For ReSeS (P6_3mc), we look for the pressure at which the volume per atom equals 17.3 Å³ within a tolerance of 0.1 Å³. The answer is found by running PBE+D3(BJ) calculations in VASP 6.6.1 at several settings. Calculations in this data set can be run only at 0, 1, 2, 3 and 4 GPa, and no intermediate settings are available.

The search begins at 0 GPa, where the result is 17.9 Å³. The value so far was too high, and since pressure lowers the volume per atom, the search moved to 2 GPa, which gave 17.3 Å³. The result falls within the tolerance around the target 17.3 Å³, which ended the search after two runs.